Target: a mean nearest-neighbour distance of 2.4527 Å for Si (Ia-3), within 0.0060 Å. To get there, the share of Si replaced by Ge is changed and each run is calculated in GPAW 26.7.0 with PBEsol. The available settings are 0, 25, 62.5, 87.5 and 100 %, and no others can be run.

At 0 % the result is 2.3427 Å. First run used the outermost setting, and the value was too low. That leaves settings on one side only. Next: 25 %, which gives 2.3627 Å. Right direction, too short a step. The next run at 87.5 % gives 2.4365 Å. The last step went the right way but not far enough. Further on, at 100 %, the value is 2.4561 Å. This meets the target of 2.4527 Å. Search ends. Interpolation between the runs puts exactly 2.4527 Å at about 97.8 %.